Which of 11 crystals with the rock-salt structure has a transverse speed of sound of 3.9 km/s within 0.2 km/s? To answer this, the transverse speed of sound was calculated candidate by candidate using MS2 in VASP.

The mean atomic mass of each candidate, known beforehand, is listed below.

| candidate | mean atomic mass (u) |
|---|---|
| InN | 64.41 |
| SnSb | 120.23 |
| PbS | 119.63 |
| GaN | 41.87 |
| ScN | 29.48 |
| HfN | 96.25 |
| PbSe | 143.09 |
| HfC | 95.25 |
| TaC | 96.48 |
| TaN | 97.48 |
| TiN | 30.94 |

Among crystals with the rock-salt structure, a higher mean atomic mass has mostly gone with a lower transverse speed of sound in earlier results, and the selection was made accordingly.

The search starts with PbSe, which gives 1.9 km/s. Too low. Moving to a lower mean atomic mass, the next candidate is HfN (96.25 u), which yields 3.4 km/s. This is below the target, so a crystal with a lower mean atomic mass was chosen next: HfC, whose mean atomic mass is 95.25 u. It gives 3.9 km/s. With this result within the tolerance, the search is complete. It required three runs.